A series of MACE-MPA-0+D3(BJ) calculations in MACE was undertaken to establish the biaxial strain in the (0001) plane at which the volume per atom of BiSbTe2 (P3m1) lies within 0.070 Å³ of 31.914 Å³. Runs are possible at -3.6, -2.4, -1.2 and 0 % and at no other settings.

The initial run was made at 0 % and produced 32.718 Å³. The value obtained so far is too high. Since stretching a crystal usually gives it more volume, the next run was made at -1.2 %, which gives 32.411 Å³. On a straight-line estimate through the last two results, the target lies at about -3.1 %. The next run was therefore made at -3.6 %, the nearest possible setting, and gave 31.722 Å³. A linear estimate from the last two results places the target at about -2.9 %. The run was made at -2.4 %, the closest setting available, and yielded 32.079 Å³. Although the target of 31.914 Å³ lies between the results of the neighbouring settings -3.6 % and -2.4 %, neither result is within the tolerance, and the search concludes here. The closest is -2.4 %, with 32.079 Å³. A linear estimate between the two results puts the target near -3.0 %.